**Selecting among crystals of three elements by maximum zone-centre phonon frequency without LO shift**

This part of the data set looks for a crystal among 14 crystals of three elements whose maximum zone-centre phonon frequency without LO shift is 265.3 cm⁻¹, to within 3.0 cm⁻¹. Candidates are calculated one after the other with EAM in LAMMPS.

Before any calculation of the target property, the mean atomic mass of every candidate was already available, as listed below.

```
candidate     structure  mean atomic mass (u)
CoNiPt2            Pmmm                126.95
FeNi2Au            Pmma                 92.55
Ta3Al4Ni2          C222                 85.35
FeCo2Cu          P4/mmm                 59.31
TiPdPt2            P4mm                136.11
AlCu7Ag8           P3m1                 83.42
Co2NiPd2            R3m                 77.88
NiCuPt     half-Heusler                105.77
TiNi2Pt         Heusler                 90.08
Fe5Ni4Pt           Pmmm                 70.91
CoCuAg2           P-6m2                 84.55
FeNi2Pd             R3m                 69.91
FeCo2Ni            P4mm                 58.10
Ti2TaCo6           C222                 70.03
```

In earlier results for crystals of three elements, a lower maximum zone-centre phonon frequency without LO shift mostly appears together with a higher mean atomic mass, and the search used this relation to decide which candidates to calculate. The search starts with NiCuPt, whose maximum zone-centre phonon frequency without LO shift comes out at 258.4 cm⁻¹. Since the value lies below the target, the search moves to a lower mean atomic mass and takes FeNi2Au (92.55 u), which yields 253.3 cm⁻¹. The result for FeNi2Au moved away from the target, against the rule of thumb, which shows that the mean atomic mass is not all that matters. The search continues from here. Since the value lies below the target, the search moves to a lower mean atomic mass and takes CoCuAg2 (84.55 u), which yields 229.0 cm⁻¹. With CoCuAg2, the result moved the wrong way despite the rule of thumb, so other factors besides the mean atomic mass play a part. The search is continued. Being below the target, this calls for a lower mean atomic mass. The next candidate is therefore FeCo2Ni, whose mean atomic mass of 58.10 u leads to 311.5 cm⁻¹. According to a linear estimate based on the last two results, a mean atomic mass of about 72.91 u should meet the target. Of the remaining candidates, Fe5Ni4Pt lies closest at 70.91 u, and the calculation returns 291.1 cm⁻¹. The result is too high. A crystal with a higher mean atomic mass is chosen next, namely AlCu7Ag8, with 83.42 u, and the calculation gives 267.0 cm⁻¹. This crystal is the one that was looked for, and the search stopped here.